Tuning the mean nearest-neighbour distance of Al2InN3 (Cmc2_1) by biaxial strain in the (001) plane

This experiment determines, with PBE in the unnamed plane-wave code, the biaxial strain in the (001) plane at which Al2InN3 (Cmc2_1) has a mean nearest-neighbour distance within 0.002 Å of 1.952 Å. Calculations can be carried out at the following settings only: -1.5, 0, +1.5 and +3 %.

At +1.5 % the first result is 1.967 Å. The current result is too high. It is known that stretching a crystal usually moves its atoms apart, so the search moves to −1.5 %, where the value is 1.933 Å. Drawing a straight line through the two latest results puts the target near +0.2 %, so the next run is at 0 %. It gives 1.951 Å. The result agrees with the target of 1.952 Å to within the tolerance, so the search is complete after three runs.